Which of the 11 crystals of space group P3m1 that contain phosphorus has a band gap of 1.176 eV, within 0.050 eV? We calculate the band gap of one candidate after another with PBE+D3(BJ) in GPAW. Before these calculations, the structures were relaxed with PBEsol, which is not the method used for the values themselves. The table below gives the mean atomic mass of each candidate, which is already known.

```
candidate  mean atomic mass (u)
GaInAsP                    72.6
GaTlAsP                    95.0
Al2SbP                     51.7
In3As2P                    87.5
AlGa2As2P                  57.9
ZnPbPN                     79.4
AlGaInP3                   50.7
Al3As2P                    43.6
Al2GaAs2P                  50.8
Ga3As2P                    65.0
Ga2PN                      46.1
```

For crystals of space group P3m1 that contain phosphorus, earlier results indicate that the mean atomic mass and the band gap mostly move in opposite directions, with a higher mean atomic mass going with a smaller band gap. We let this guide the search. We start with Ga3As2P and obtain a band gap of 0.885 eV. The value is too low. A lower mean atomic mass should help, so we take AlGa2As2P, whose mean atomic mass is 57.9 u, and obtain 1.148 eV. The search is thus finished after two runs, since this crystal is the one we set out to find.